**Screening crystals that contain aluminium for a given formation energy**

The task is to pick out, from 10 crystals that contain aluminium, a crystal whose formation energy is -1.55 eV/atom within 0.10 eV/atom. Candidates are run one after another with MACE-MPA-0 in MACE 0.3.16.

Earlier calculations already give the mean nearest-neighbour distance of every candidate. Listed below.

| candidate | structure | mean nearest-neighbour distance (Å) |
|---|---|---|
| BaTiAlBO6 | R3 | 1.73 |
| Al2GaInSb4 | Pm | 2.70 |
| AlGa3In2As6 | Cm | 2.51 |
| Al3BP2N2 | P-4m2 | 1.97 |
| Al2Ga2As2PN | Cm | 2.16 |
| ScAl2InO6 | R32 | 1.98 |
| AlGa4In3As8 | R3m | 2.52 |
| AlIn2Sb2As | Cm | 2.66 |
| Ti2AlAuO6 | P4/mmm | 2.04 |
| LaYAl2O6 | I-42m | 2.02 |

Within crystals that contain aluminium, earlier results suggest that a larger mean nearest-neighbour distance mostly means a higher formation energy. Candidates picked with that in mind. Run 1: ScAl2InO6, with a formation energy of -2.84 eV/atom. Too low, so next a crystal with a larger mean nearest-neighbour distance: Al2Ga2As2PN (mean nearest-neighbour distance 2.16 Å), which gives -0.44 eV/atom. A straight line through the last two results puts the target at a mean nearest-neighbour distance of about 2.08 Å. Nearest of those left is Ti2AlAuO6, at 2.04 Å, and it gives -1.95 eV/atom. Search closed without a match. Going by the results so far and the rule used to guide the search, the crystal sought should have a mean nearest-neighbour distance between 2.04 Å and 2.16 Å, but none of the untried candidates falls in that range. Closest result: Ti2AlAuO6, at -1.95 eV/atom.